# Finding the biaxial strain in the (0001) plane that gives Ti3Mo3Si2C4 (P3m1) the wanted mean nearest-neighbour distance

At what biaxial strain in the (0001) plane does the mean nearest-neighbour distance of Ti3Mo3Si2C4 (P3m1) come to 2.192 Å, within 0.001 Å? This is settled by calculations with VASP using PBEsol. Because runs can be performed only at -0.8, 0, +0.8 and +1.6 %, the discussion that follows is confined to these settings.

The search begins at 0 %, where the result is 2.188 Å.

The result so far was too low, and since stretching a crystal usually moves its atoms apart, the next run used +0.8 %, which gave 2.192 Å.

As this result falls within the tolerance around the target of 2.192 Å, the search stopped at this point.